**Screening crystals of three elements for a wanted volume per atom**

For a set of 14 crystals of three elements, the task is to find one with a volume per atom of 10.31 Å³, within 0.90 Å³. Candidates are calculated one by one with PBE in the unnamed plane-wave code.

The following table gives the known mean atomic mass of each candidate.

| candidate | structure | mean atomic mass (u) |
|---|---|---|
| ZnCd5O6 | P4/mmm | 60 |
| Sc3ZrF2 | Pmmm | 44 |
| Hf2TaN2 | R-3m | 113 |
| Ti5AlN6 | P4/mmm | 29 |
| CrCuTe3 | P6/mmm | 100 |
| B3Bi2Br | R3m | 88 |
| Cs3KSb | Pm-3m | 112 |
| TaPTe | P4/mmm | 113 |
| Mg2Zn3O5 | R-3m | 32 |
| Al4CoNi3 | Im-3m | 43 |
| Nb3MoTe2 | P4mm | 105 |
| NaInCd | P-6m2 | 83 |
| Ga3B2As | Cmmm | 51 |
| MgVS3 | cubic perovskite | 34 |

For crystals of three elements, earlier results show that a higher mean atomic mass mostly goes with a larger volume per atom, and the choice of candidates followed this trend.

1. The first candidate is NaInCd, and its volume per atom comes out as 25.96 Å³.
2. Too high, so a crystal with a lower mean atomic mass is tried: ZnCd5O6, at 60 u, which gives 13.06 Å³.
3. From a straight line through the last two results, the target should lie at a mean atomic mass of about 55 u. Ga3B2As, at 51 u, is the nearest of those left and gives 15.22 Å³.
4. Ga3B2As moves the result away from the target instead of closer, so other factors besides the mean atomic mass matter. The search goes on. Since the value is too high, the next candidate is Al4CoNi3, with a lower mean atomic mass of 43 u. Its result is 12.03 Å³.
5. The value lies above the target. The next candidate, Mg2Zn3O5, has a lower mean atomic mass of 32 u and gives 9.94 Å³.

The search stopped here, since this crystal gives the required value within the tolerance.